At which biaxial strain in the (0001) plane does the mean nearest-neighbour distance of TaNbC2 (R-3m) reach 2.208 Å, within 0.001 Å? Calculations with LDA in GPAW 26.7.0 answer this. Runs can only be done at 0, +0.75, +1.5 and +2.25 %. Nothing in between is available.

Starting at 0 %, the calculation returns 2.202 Å. The value so far is too low. Since stretching a crystal usually moves its atoms apart, the next run moves to +1.5 %, which gives 2.216 Å. From a linear estimate through the last two points, the target lies near +0.64 %. The closest available setting, +0.75 %, yields 2.209 Å. This lies within the tolerance, and the search ends.

All runs from this section appear below in the order of calculation.

| strain (%) | mean nearest-neighbour distance (Å) |
|---|---|
| 0 | 2.202 |
| 1.5 | 2.216 |
| 0.75 | 2.209 |